### A chosen mean nearest-neighbour distance for Na2ZnSiO4 (Pc), reached by varying the biaxial strain in the (001) plane

We look for the biaxial strain in the (001) plane that brings the mean nearest-neighbour distance of Na2ZnSiO4 (Pc) to 1.861 Å (tolerance 0.001 Å), calculating with PBE in VASP 6.6.1. Keep in mind that runs are restricted to -2.4, -1.2, 0, +1.2 and +2.4 %.

We start at 0 % and get 1.857 Å.

The value so far is too low. Since stretching a crystal usually moves its atoms apart, the next setting to try is +1.2 %. It gives 1.861 Å.

Close enough to the target of 1.861 Å. The search ends after two runs.